At what strain along [0001] under uniaxial stress does the mean nearest-neighbour distance of Ga2InP3 (P3m1) come to 2.3584 Å within 0.0010 Å? I determined this with PBEsol calculations in ABINIT. The available runs cover -3, -2, -1 and 0 % and nothing in between.

The run at 0 % comes out at 2.3821 Å. With the value too high, I used what is known from physics: stretching a crystal usually moves its atoms apart. That pointed me to -2 %, and the run gave 2.3656 Å. The linear estimate from the last two points is -2.9 %. I take -3 % as the nearest available setting. It gives 2.3583 Å. This result meets the target within the tolerance, and three runs were enough.